We look for the strain along [010] under uniaxial stress that brings the mean nearest-neighbour distance of AlGa2As3 (Imm2) to 2.4732 Å (tolerance 0.0008 Å), calculating with PET-OMat-S in UPET. Keep in mind that runs are restricted to -1.6, -0.8, 0, +0.8 and +1.6 %.

A first run at 0 % comes out at 2.4845 Å. So far the result is too high. We know that stretching a crystal usually moves its atoms apart. That points to -0.8 %, which gives 2.4791 Å. A linear estimate from the last two points puts the target near -1.67 %. We run the closest available setting, -1.6 %, and get 2.4734 Å. Close enough to the target of 2.4732 Å. The search ends after three runs.